The strain along [001] under uniaxial stress at which the minimum optical phonon frequency of TiBrN (Pmmn) equals 79 cm⁻¹, to within 1 cm⁻¹, is found by calculations in VASP with PBE+D3(BJ). The calculations are restricted to the settings -4.5, -3, -1.5 and 0 %.

The first run, at 0 %, gives 69 cm⁻¹. The first run lies at a limit of the range, and its result is too low. Only one direction is left. The run at -1.5 % gives 72 cm⁻¹. A line through the last two points meets the target at about -5.0 %. The run at -4.5 %, the nearest setting, yields 79 cm⁻¹. The result lies within the tolerance, and the search stops here, after three runs.